Among 9 crystals that contain boron, one is sought whose band gap equals 0.98 eV to within 0.10 eV. Candidates are calculated in turn with HSE06, using VASP. Structural relaxation preceded these calculations and was carried out with PBEsol.

Each candidate is listed below with its mean atomic mass, a quantity already known:

```
candidate,mean atomic mass (u)
B3SbP2 (Imm2),36.0
AlB3As4 (P-43m),44.9
ScGaB2N4 (I-4),24.0
GaB3SbAs3 (Ima2),56.1
AlBSbAs (P3m1),58.6
GaB2As3 (Imm2),52.7
Sc2Al3B3N8 (Pm),19.7
B2BiAs (P-4m2),76.4
In2BAs2P (I-4m2),70.2
```

Earlier results for crystals that contain boron show that those with a higher mean atomic mass mostly have a smaller band gap. This guides the choice of candidates.

1. The first calculation concerns AlBSbAs, and the result is 0.00 eV.
2. The value lies below the target. The search therefore turns to AlB3As4, whose mean atomic mass of 44.9 u is lower, and obtains 1.51 eV.
3. The last two results, joined by a straight line, suggest a mean atomic mass of about 49.7 u. Among the candidates not yet calculated, GaB2As3 (52.7 u) is closest. It gives 1.15 eV.
4. A straight line through the preceding two results points to a mean atomic mass of about 56.4 u. The candidate nearest this value is GaB3SbAs3 (56.1 u), for which 1.00 eV is obtained.

The search thus ends with this crystal, whose value matches the target of 0.98 eV within the tolerance.